Finding the strain along [110] under uniaxial stress that gives SnBi (rock salt) a chosen volume per atom

My aim was to find the strain along [110] under uniaxial stress for which the volume per atom of SnBi (rock salt) comes to 30.77 Å³ with an accuracy of 0.02 Å³. I did this with PET-OMAD-S in UPET. My calculations are limited to the settings -1, 0, +1 and +2 %.

I started at -1 % and got 30.55 Å³. Because stretching a crystal usually gives it more volume, and my value was too low, I tried +1 % next and obtained 30.72 Å³. A straight line through the last two runs reaches the target at about +1.6 %. The nearest setting I could use was +2 %, and it gave 30.81 Å³. So the search ended here. The settings +1 % and +2 % are next to each other, and their results bracket 30.77 Å³ without either being close enough. I report +2 % as the closest, with 30.81 Å³. Drawing a straight line between the two results, I estimate that the target would be reached at about +1.6 %.